At which biaxial strain in the (0001) plane does the mean nearest-neighbour distance of Ge3Sn (P-6m2) come to 2.4907 Å, within 0.0010 Å? We answer this with PBEsol runs in GPAW 26.7.0. We can run the calculations only at -2, -1, 0, +1 and +2 %.

The run at 0 % gives 2.4987 Å.

The current value is too high. Because stretching a crystal usually moves its atoms apart, the search continues with -1 % and gets 2.4929 Å.

Right direction, too short a step. The next run at -2 % gives 2.4868 Å.

Neither -2 % nor -1 % gives a result within the tolerance of the target value, although 2.4907 Å lies between them and the two settings are neighbours. -1 % is closer, at 2.4929 Å. Drawing a straight line between the two results, the target falls at about -1.4 %.

Here are the runs from this entry, in the order they ran.

| strain (%) | mean nearest-neighbour distance (Å) |
|---|---|
| 0 | 2.4987 |
| -1 | 2.4929 |
| -2 | 2.4868 |